Which of these 11 crystals that contain titanium has a Young's modulus of 90 GPa, within 4 GPa? I calculated the Young's modulus with SevenNet-0 in SevenNet, one candidate at a time. I collected the formation energy of the candidates from earlier calculations in this table:

```
candidate             formation energy (eV/atom)
Hf2TiO6 (Immm)                             -3.28
Ti2Al3IrRu4 (P4mm)                         -0.84
Zr2HfTi3Al2Ni (Amm2)                       -0.30
Ti3Co2NiGe3 (Amm2)                         -0.67
TiNbC (P3m1)                               -0.66
ZrHfTiMoSi8 (P2)                           -0.56
Hf2TiP2O (I4/mmm)                          -1.54
Ca2TiRuO6 (Fm-3m)                          -2.42
TiTaCo3Ru3 (P-4m2)                         -0.22
TiNbAl2Ru4 (P4/mmm)                        -0.71
Mg2HfTiO6 (P4/mmm)                         -2.57
```

The choice follows a trend seen earlier among crystals that contain titanium, where a higher formation energy mostly goes with a lower Young's modulus.

First candidate: Zr2HfTi3Al2Ni, with 49 GPa. Below the target, so I went to a lower formation energy. Ti2Al3IrRu4 (-0.84 eV/atom) gives 175 GPa. A straight line through the last two results puts the target at a formation energy of about -0.48 eV/atom. The nearest candidate left is ZrHfTiMoSi8 (-0.56 eV/atom), and it gives 129 GPa. After three runs, the search ends without a match. Going by the results so far and the rule I used to pick candidates, the crystal I am after should have a formation energy between -0.56 eV/atom and -0.30 eV/atom, but none of the untried candidates falls in that range. The closest I got was ZrHfTiMoSi8, at 129 GPa.